### Selecting from films with (11-20) faces that contain silicon by ionisation energy

Which of 15 films with (11-20) faces that contain silicon has an ionisation energy of 4.60 eV, within 0.10 eV? We answer this one candidate at a time. Each calculation uses r2SCAN in the unnamed plane-wave code. Each candidate's band gap was calculated before. The values are listed here.

| candidate | crystal structure | film | band gap (eV) |
|---|---|---|---|
| SiC2(11-20) | P3m1 | 8.8 Å | 0.1 |
| Al8SiSnC4(11-20) | – | 7 Å, Sn at the surface | 0.3 |
| Si3Ge4C(11-20) | R3m | 3.7 Å | 0.8 |
| Al8SiGeC4(11-20) | – | 7 Å, Ge at the surface | 0.5 |
| Si2GeSn(11-20) | R3m | 6.1 Å, H-capped | 1.6 |
| Y2Sc2Si3(11-20) | P-6m2 | 4.7 Å | 0.2 |
| HfSiC2(11-20) | R3m | 9.8 Å | 1.0 |
| SiGe(11-20) | wurtzite | 7.9 Å, H-capped | 2.0 |
| Si3Sn(11-20) | P3m1 | 8.0 Å, H-capped | 1.7 |
| MgSiN2(11-20) | P3m1 | 10.8 Å | 2.1 |
| MgSiO3(11-20) | R-3 | 7.1 Å | 4.2 |
| TiSiC2(11-20) | P3m1 | 8.0 Å | 0.9 |
| Zr2TaSiC4(11-20) | P3m1 | 6.8 Å | 0.2 |
| Si(11-20) | P6_3/mmc | 15.3 Å, H-capped | 1.1 |
| ZnSiO3(11-20) | R-3 | 4.8 Å | 3.4 |

Among films with (11-20) faces that contain silicon, a larger band gap mostly goes with a higher ionisation energy. Earlier results show this. We use it to pick the next candidate.

The search begins with Zr2TaSiC4(11-20). It gives 3.40 eV. Too low. The next candidate needs a larger band gap. We take Si2GeSn(11-20), at 1.6 eV. The result is 4.88 eV. Draw a straight line through the last two points. It meets the target near a band gap of 1.3 eV. Si(11-20) is closest, at 1.1 eV, and yields 4.65 eV. This crystal is the one we were looking for. The search ends.